We want the volume per atom of Li4TiCO6 (C2) to come to 9.800 Å³, give or take 0.009 Å³, and we look for the biaxial strain in the (001) plane that does this. Each run is an r2SCAN calculation in the unnamed plane-wave code. The available settings are -3, -2, -1 and 0 %, and no others can be used for a run.

Our first calculation is at 0 %. It gives 9.924 Å³.

The value so far is too high. Since stretching a crystal usually gives it more volume, the next run uses -1 %, which gives 9.869 Å³.

The linear estimate from the two latest results is about -2.3 %. The closest setting to that is -2 %, which gives 9.817 Å³.

Right direction, not yet far enough. Going on to -3 % gives 9.774 Å³.

Between -3 % and -2 % there is no further setting to try, and neither of them comes within the tolerance of the target, even though 9.800 Å³ lies between their results. The closer one is -2 %, giving 9.817 Å³. Drawing a straight line between the two results, the target is reached at about -2.4 %.

Here are the runs from this section once more, in the order in which they were done.

```
strain (%)  volume per atom (Å³)
0                          9.924
-1                         9.869
-2                         9.817
-3                         9.774
```